**Exercise: the pressure that gives Ti2V3MoN6 (P3m1) a chosen density**

The density of Ti2V3MoN6 (P3m1) is to reach 6.64 g/cm³, within 0.02 g/cm³, by a suitable choice of pressure. Calculations with MACE-MPA-0 in MACE find it. Runs are possible only at 0, 5, 10 and 15 GPa.

The first run, at 0 GPa, gives 6.40 g/cm³. So far the result is too low, and pressure raises the density. This points to 5 GPa, which gives 6.52 g/cm³. Drawing a straight line through the last two points puts the target near 10.0 GPa. We run the nearest setting, 10 GPa, and get 6.64 g/cm³. Close enough to 6.64 g/cm³, within the tolerance. Done.